Which of 15 films that contain nickel has a maximum atomic spin moment of 2.912 μB, within 0.100 μB? We calculate the maximum atomic spin moment one candidate at a time with PBE in Quantum ESPRESSO.

For each candidate, the density of states near the Fermi level is known from earlier calculations and is shown below.

```
candidate	crystal structure	film	DOS within 0.2 eV of the Fermi level (states/eV per atom)
MnNi2(110)	I4/mmm	7.5 Å	1.107
Ni3Pd(111)	Cu3Au type	4.2 Å	1.885
NiPt3(111)	Cu3Au type	6.7 Å	1.835
FeNi(110)	P4mm	3.5 Å	1.183
CrNiTe2(010)	Imm2	11.4 Å	0.705
Ni3Pt2(100)	C2/m	7.5 Å	1.658
Co3NiCu(010)	Imm2	3.5 Å	1.359
Ni3Pt(10-10)	–	9 Å, Pt at the surface	1.702
Ni2Rh3(100)	C2/m	11.3 Å	1.907
MnFeNiPd(100)	Ama2	6.5 Å	0.885
Fe2Co2Ni(001)	C2/m	10.9 Å	1.102
CoNi3Pd2(010)	Amm2	7.5 Å	1.479
InNi3(111)	Cu3Au type	4.3 Å	1.332
MnNi3(111)	Cu3Au type	6.2 Å	1.166
V3Ni2Pt4(001)	–	13 Å, Ni at the surface	1.199
```

For films that contain nickel, earlier results link a higher density of states near the Fermi level to a smaller maximum atomic spin moment in most cases. Candidates are picked with this in mind. First, Ni3Pt2(100): the result is 0.901 μB. Since the value is below the target, we turn to Fe2Co2Ni(001), with a lower density of states near the Fermi level of 1.102 states/eV per atom. It returns 2.904 μB. The result is close enough to 2.912 μB, and this crystal completes the search.